Task: among 12 films that contain antimony, find one with an ionisation energy of 4.68 eV, within 0.04 eV. I compute one candidate at a time, using PBEsol in GPAW. Known band gaps of the candidates, from earlier calculations:

| candidate | crystal structure | film | band gap (eV) |
|---|---|---|---|
| Ge2Sb2Te5(110) | P-1 | 10.1 Å | 0.24 |
| AlGa2SbAs2(010) | Imm2 | 10.3 Å | 0.47 |
| TaGe2Sb(11-20) | R3m | 3.7 Å | 0.49 |
| Na3SbSe4(001) | I-43m | 14.8 Å | 1.10 |
| In3SbAs2(11-20) | P3m1 | 8.8 Å | 0.76 |
| MgGeSb2(11-20) | P3m1 | 4.4 Å | 0.85 |
| K3SbS4(001) | I-43m | 19.2 Å | 2.07 |
| Ba2LaSbO6(010) | C2/m | 6.1 Å | 2.01 |
| Ga2InSbAs2(100) | Imm2 | 8.4 Å | 0.83 |
| Ga3InSbAs3(010) | Cm | 4.2 Å | 1.44 |
| GaIn2Sb3(010) | Imm2 | 20.3 Å | 0.22 |
| Sb2AsS2(110) | C2/m | 11.0 Å | 0.28 |

My choice follows earlier results for films that contain antimony, in which the ionisation energy is mostly higher where the band gap is larger.

The first calculation, for In3SbAs2(11-20), gives 4.80 eV.

The result is above the target, so the next pick has a smaller band gap. That is TaGe2Sb(11-20), with 0.49 eV, and it gives 4.91 eV.

The rule of thumb fails for TaGe2Sb(11-20): its result moved away from the target. The band gap alone is not enough. I continue. Since the value is too high, we try GaIn2Sb3(010), whose band gap is smaller at 0.22 eV. The result is 4.45 eV.

Linear estimate: the target lies near a band gap of 0.35 eV. The closest remaining candidate is Sb2AsS2(110) (0.28 eV), which gives 5.08 eV.

That is above the target. Next is Ge2Sb2Te5(110), with a smaller band gap of 0.24 eV. Result: 4.70 eV.

That is the crystal sought. I needed five runs to find it.